Determination of the pressure that gave BaFe2P2 (I4/mmm) the wanted density

For BaFe2P2 (I4/mmm), the pressure was sought at which the density equalled 6.5 g/cm³ to within 0.1 g/cm³. All runs used PBEsol in GPAW 26.7.0. Only the settings 0, 2.5, 5 and 10 GPa were available for runs.

The search started at 0 GPa, which gave 5.9 g/cm³. Because pressure raises the density, and because the value so far was too low, the search continued with 2.5 GPa. This run gave 6.1 g/cm³. Moving further in the same direction, a run at 10 GPa yielded 6.5 g/cm³. This was within the tolerance, and the search ended after three runs.